The aim is to identify one of 13 crystals of space group Imma that contain oxygen with a band gap of 3.10 eV, accurate to 0.20 eV, and LAK calculations in VASP are carried out candidate by candidate. The geometries entering these calculations stem from an earlier relaxation with PBEsol.

The mean atomic mass of every candidate is already known and is listed in the following table.

| candidate | mean atomic mass (u) |
|---|---|
| Mg2SiO4 | 20 |
| SrZrO3 | 45 |
| BaZrGe2O7 | 44 |
| YAlO3 | 33 |
| MgAlGaO4 | 26 |
| Co2CuS2O2 | 40 |
| SrTiO3 | 37 |
| TiMnNiO4 | 32 |
| SrSnO3 | 51 |
| BaZrPb2O7 | 69 |
| ZnAlGaO4 | 32 |
| BaPbO3 | 79 |
| LaAlO3 | 43 |

Since earlier results for crystals of space group Imma that contain oxygen show that those with a higher mean atomic mass mostly have a smaller band gap, the mean atomic mass of each candidate offered a guide to where its band gap would lie.

The first calculation, for LaAlO3, returns 4.52 eV. The value lies above the target, which points to a candidate whose mean atomic mass is higher. For SrSnO3, with 51 u, the result is 2.97 eV. This value matches the target of 3.10 eV within the tolerance, so this crystal is the one sought.